This section determines the biaxial strain in its plane for which NbReWS6 (single layer) attains an ionisation energy of 5.70 eV, to within 0.01 eV, using r2SCAN calculations in GPAW. For this question, the available settings are 0, +1.2, +2.4 and +3.6 %. Runs at any setting in between cannot be made.

As a starting point, a run at 0 % yields 5.91 eV. The search began at one of the two extreme settings, and the value obtained there was too high. This leaves only the settings on a single side as options, and +1.2 % was run next. It gave 5.83 eV. The last two runs define a straight line that crosses the target at about +3.1 %. Of the available settings, +3.6 % is closest, and it yields 5.70 eV. With this result the target of 5.70 eV is met within the tolerance, and the search ends.